Using PBE in GPAW 26.7.0, candidates among 11 crystals that contain barium are calculated one by one until one has a formation energy within 0.04 eV/atom of −2.77 eV/atom.

For each candidate, earlier calculations provide the mean nearest-neighbour distance:

| candidate | mean nearest-neighbour distance (Å) |
|---|---|
| Ba2SnPbO6 (Fm-3m) | 2.275 |
| Ba2NaLiSb2 (P-62m) | 3.291 |
| BaSnF6 (R-3) | 2.072 |
| BaS (NiAs type) | 3.233 |
| Ba2SrTi2SnO9 (Cmmm) | 2.161 |
| Ba2TiTaO6 (P4/mmm) | 2.189 |
| Ba2HfPbO6 (Fm-3m) | 2.284 |
| BaZr2PbO6 (P4/mmm) | 2.269 |
| BaMgTi2O6 (Pmm2) | 1.967 |
| Ba2TaBiO6 (Fm-3m) | 2.252 |
| CsBaBr2Cl (P4/mmm) | 3.346 |

Since earlier results for crystals that contain barium mostly pair a larger mean nearest-neighbour distance with a higher formation energy, this trend directs the search. Candidate one, Ba2TaBiO6, has a formation energy of −2.49 eV/atom. The result lies above the target, so BaSnF6, whose mean nearest-neighbour distance is smaller at 2.072 Å, is tried. It gives −3.07 eV/atom. Next comes Ba2SrTi2SnO9, whose mean nearest-neighbour distance of 2.161 Å is nearest to 2.165 Å, where a straight line through the last two results reaches the target. It gives −2.77 eV/atom. Since this result meets the target within the tolerance, this crystal is the answer.